The task is to find a biaxial strain in the (0001) plane for W2Se3S (P3m1). At that biaxial strain in the (0001) plane, the density should be 9.06 g/cm³, within 0.02 g/cm³. Calculations with PBE+D3(BJ) in VASP answer this. The settings at which a calculation may be performed are restricted to -0.75, 0, +0.75 and +1.5 %.

At 0 %, the first run yields 9.17 g/cm³. So far the result was too high. It is known that stretching a crystal usually lowers its density. That pointed to +1.5 % as the next setting. The run gave 8.95 g/cm³. A straight line through the last two runs reaches the target at about +0.75 %. The nearest available setting is +0.75 %. It gives 9.06 g/cm³. This result is within the tolerance. In total the search used three runs.